Pressure as a control on the volume per atom of CaZrPd2Pb (Cmmm)

At which pressure would the volume per atom of CaZrPd2Pb (Cmmm) come to 20.390 Å³, within 0.030 Å³? We answered this with PBEsol runs in Quantum ESPRESSO. Runs were possible only at 0, 1, 2 and 3 GPa.

The search began at 0 GPa, with a result of 20.616 Å³. Because pressure lowers the volume per atom, and the value so far was too high, we moved to 1 GPa. It gave 20.390 Å³. This met the target of 20.390 Å³ within the tolerance after two runs in total.